# How the share of Sn replaced by Ge can be chosen to give Sn2SeS3 (C2) a required mean nearest-neighbour distance

In this example we ask at which share of Sn replaced by Ge the mean nearest-neighbour distance of Sn2SeS3 (C2) reaches 2.282 Å, within 0.006 Å. We answer the question with calculations using PBEsol in the unnamed code. The available settings are limited to 0, 25, 50, 75 and 100 %, and the answer must be sought among these.

At 100 %, the calculated value is 2.256 Å. With the first run at an end of the range and its result too low, the remaining candidates lie on one side. 50 % is run next and gives 2.283 Å. This is within the tolerance of the target, so the search ends here after two runs. An interpolation between the runs suggests that the value of exactly 2.282 Å corresponds to roughly 51.9 %.